The goal is a density of 3.55 g/cm³ for LiF (zinc blende), give or take 0.05 g/cm³. The question is what pressure gets there. We use PBE calculations in the unnamed plane-wave code to find out. Runs were possible at a fixed set of settings only. These were -2, -1, 0, 3, 15, 30, 50, 75 and 100 GPa.

We start at 0 GPa. The result is 2.07 g/cm³.

It is known that pressure raises the density. With the value too low, the search turns to 50 GPa. The result there is 3.13 g/cm³.

A linear estimate puts the target at roughly 69.8 GPa. We try 75 GPa, the nearest setting, and get 3.44 g/cm³.

We keep going the same way, to 100 GPa. That gives 3.71 g/cm³.

The search ends without a match. The target of 3.55 g/cm³ lies between the results for 75 GPa and 100 GPa, two neighbouring settings. Neither result is within the tolerance. The closest is 75 GPa, with 3.44 g/cm³. A straight line between the two results reaches the target at about 85.2 GPa.